The question here is at which biaxial strain in the (100) plane the band gap of Na3AsS4 (P-42_1c) reaches 2.433 eV, within 0.007 eV. I answered it with HSE06@PBE calculations in GPAW. The relaxation of the structures was done separately, with PBE, before these calculations. I should say that runs are possible at -2.4, -1.2, 0, +1.2 and +2.4 % and at nothing in between.

Starting at −1.2 %, the result was 2.484 eV. That is too high, and from one run alone it isn't clear which way to go, so the second run was at −2.4 %. It gave 2.433 eV. This result is close enough to 2.433 eV, so no further runs are needed. The search took two runs in total.